The question addressed is at which biaxial strain in the (001) plane the minimum direct gap of Ag2S (Cmcm) comes to 1.14 eV, within 0.01 eV. It is answered with PBE calculations in Elk. Structural relaxation had been carried out separately, with PBEsol, prior to these calculations. The available settings are limited to -1.5, -1, -0.5 and 0 %.

At 0 %, a value of 1.05 eV is obtained in the first run. The first run was made at one end of the available settings, and its value was too low. Only settings on one side remain, so -1 % was run next. It gave 1.11 eV.

A straight line through the last two runs reaches the target at about -1.50 %. The nearest available setting, -1.5 %, gives 1.14 eV. The target of 1.14 eV is thereby met within the tolerance. No further runs are needed.